Question: at which isotropic strain does the pressure of Zr (hcp) reach 3.1 GPa, within 0.4 GPa? Answered by calculations with r2SCAN in the unnamed plane-wave code. Available settings for the runs: -3, -2.5, -2, -1.5, -1 and -0.5 %. No other values can be run.

First run at -2 %: 6.3 GPa.

So far the value is too high. The next run uses -1.5 %, chosen because compressing the lattice raises the pressure. It gives 4.6 GPa.

A linear estimate gives about -1.06 %. Run at -1 %, nearest possible: 3.0 GPa.

That meets the target 3.1 GPa within tolerance. Search stopped after three runs.